### Matching a desired Debye temperature within a set of crystals that contain indium

Which of 13 crystals that contain indium has a Debye temperature of 235.9 K, within 10.0 K? To find out, we calculate the Debye temperature of one candidate after another with PBEsol in VASP 6.6.1. For each candidate, the volume per atom is already known from previous calculations. The values are:

```
candidate,structure,volume per atom (Å³)
AlIn3SbAs3,P3m1,28.4
AlGaIn2As2P2,Fmm2,24.0
AlGaIn4P6,P3m1,23.6
InBAsN,R3m,14.8
InHO2,Pmn2_1,9.9
TiInCu2,Heusler,14.6
AlIn2Sb3,I-4m2,32.8
KSrIn3P4,P-43m,29.4
AlGa2In2As5,R3m,24.9
Ga2InSb3,I-4m2,30.5
GaIn3Sb4,Pmm2,33.1
GaIn3Sb4,P-43m,33.1
ScInPd2,Heusler,17.1
```

For crystals that contain indium, previous results indicate that the Debye temperature is mostly lower where the volume per atom is larger. This trend is used to choose candidates.

A first calculation, for AlGaIn2As2P2, yields 318.6 K.

That is above the target, so we choose Ga2InSb3, whose volume per atom of 30.5 Å³ is larger. It gives 227.5 K.

This is the crystal that was looked for, so the search ends here.